We ask what biaxial strain in the (110) plane brings the volume per atom of ZnO (rock salt) to 9.71 Å³, allowing a deviation of 0.01 Å³. The answer is sought through calculations with PBEsol in Quantum ESPRESSO. At our disposal are runs at the settings -3, -2, -1 and 0 % and at no others, and it is within this set that the answer has to be found.

At -2 %, the starting point, the result is 9.51 Å³. It is known that stretching a crystal usually gives it more volume. With the current value too low, this fixes the side on which the search must continue, and the run with -1 % returned 9.61 Å³.

A straight line through the last two runs reaches the target at about 0.0 %. The nearest available setting is 0 %, which gives 9.71 Å³. This lies within the tolerance, and the search ends here.

The table below summarises the full sequence of runs just described, from the first to the last.

| strain (%) | volume per atom (Å³) |
|---|---|
| -2 | 9.51 |
| -1 | 9.61 |
| 0 | 9.71 |